We search 9 crystals of three elements for one whose formation energy equals -3.167 eV/atom within 0.090 eV/atom. Each candidate in turn gets a calculation with LDA in Quantum ESPRESSO.

The known mean atomic mass of all candidates appears in the following table.

\begin{tabular}{lr}
\hline
candidate & mean atomic mass (u) \\
\hline
MgGeAs2 (I-42d) & 61.7 \\
TiRuO3 (R3c) & 39.4 \\
AlCuAg2 (P4/mmm) & 76.6 \\
CoMoSi (half-Heusler) & 61.0 \\
CaRh2P2 (I4/mmm) & 61.6 \\
Cd4Te3Se (P-43m) & 113.9 \\
Y3PbS4 (Pm-3m) & 75.3 \\
TiSi3O8 (R3m) & 21.7 \\
CaGeN2 (I-42d) & 35.2 \\
\hline
\end{tabular}

Earlier results for crystals of three elements guide the search. In these crystals, the formation energy is mostly higher when the mean atomic mass is higher.

We begin with TiRuO3 and obtain -2.387 eV/atom. A lower mean atomic mass should bring the value down, so we try TiSi3O8 (21.7 u) and find -3.127 eV/atom. This crystal is therefore the one the search looks for.